Screening films with (110) faces for a given ionisation energy

To find which of 10 films with (110) faces has an ionisation energy of 5.59 eV within 0.10 eV, I calculated the candidates one by one with HSE06 in VASP 6.6.1. Before these calculations, I relaxed all structures with PBE.

For reference, the candidates and their band gap, known from earlier calculations, are:

\begin{tabular}{lrrr}
\hline
candidate & crystal structure & film & band gap (eV) \\
\hline
HfSiTe4(110) & Cmc2\_1 & 3.8 Å & 2.2 \\
ZrO2(110) & I4\_1/amd & 7.1 Å & 4.8 \\
AlP(110) & zinc blende & 5.8 Å & 1.1 \\
MgZn2O3(110) & Cmc2\_1 & 9.7 Å & 3.5 \\
ScAuSn(110) & half-Heusler & 4.6 Å & 0.8 \\
BaTe(110) & rock salt & 12.5 Å & 1.9 \\
Sr3Ca6BiSb2P3(110) & – & 9 Å, Sb at the surface & 0.8 \\
GaN(110) & zinc blende & 9.7 Å & 2.6 \\
HgCdSe2(110) & Pmn2\_1 & 11.4 Å & 1.5 \\
BeSiN2(110) & I-42d & 7.2 Å & 3.6 \\
\hline
\end{tabular}

For films with (110) faces, earlier calculations show that the ionisation energy mostly rises with the band gap: a larger band gap usually comes with a higher ionisation energy. This guided my choice. The ionisation energy of MgZn2O3(110), the first candidate, is 6.87 eV. Since the result exceeds the target, the next candidate has a smaller band gap. I took HfSiTe4(110) (2.2 eV) and obtained 5.59 eV. This crystal is therefore the one I was looking for.